The target is a band gap of 0.96 eV ± 0.01 eV for ZnGeP2 (I-42d). The strain along [110] under uniaxial stress is varied and each setting is evaluated with PBEsol in VASP. Calculations are available only at the following settings: 0, +1, +2 and +3 %.

The first run, at +2 %, gives 1.00 eV. This is above the target. A second run at +1 % establishes the direction and gives 1.06 eV. The linear estimate is +2.7 %. The nearest setting, +3 %, is calculated next and gives 0.93 eV. No available setting reproduces 0.96 eV within the tolerance. The results for +2 % and +3 %, which are neighbours, lie on either side of it. Of the two, +3 % is closer, at 0.93 eV. A linear estimate between them gives about +2.6 %.